The aim here is to find the biaxial strain in the (0001) plane that gives In2SeS (P-6m2) a mean nearest-neighbour distance of 2.564 Å, within 0.002 Å. All runs use r2SCAN+D3(BJ), in VASP. Runs are available only at -2, -1, 0, +1 and +2 %.

The first setting is 0 %. It gives 2.583 Å.

The next run uses −1 % and gives 2.573 Å. This choice follows from the last result, which was too high, and from the fact that stretching a crystal usually moves its atoms apart.

A straight line through the last two points crosses the target at about −1.9 %. The run at −2 %, the nearest setting, gives 2.565 Å.

This is within the tolerance. The search ends here.